Which of these 11 crystals that contain antimony has a minimum direct gap of 1.23 eV, to within 0.10 eV? To find out, we calculate the minimum direct gap for one candidate at a time, using PBE in the unnamed code. The table below lists the mean nearest-neighbour distance of each candidate, known from earlier calculations.

```
candidate   structure  mean nearest-neighbour distance (Å)
Al3InSb2P2         Cm                                2.491
GaSb3As4          R3m                                2.637
Al4SbAs2P        Amm2                                2.463
InAlSb2         P-4m2                                2.750
Al5Sb2As2P         Cm                                2.490
AlBSbP           P3m1                                2.171
Ba2ScSbO6       Fm-3m                                2.214
Al2SbP            R3m                                2.468
Li2TaSbO6          R3                                1.981
TaSn2SbO6        I4/m                                2.147
GaAlSb2           R3m                                2.692
```

Earlier calculations on crystals that contain antimony show a trend that guides our choice: crystals of this kind with a larger mean nearest-neighbour distance mostly have a smaller minimum direct gap.

To begin, we calculate AlBSbP and obtain a minimum direct gap of 1.09 eV. Too low, so next comes TaSn2SbO6 with a smaller mean nearest-neighbour distance of 2.147 Å, giving 1.21 eV. This matches the target of 1.23 eV, so this crystal is the one we were looking for. The search took two runs.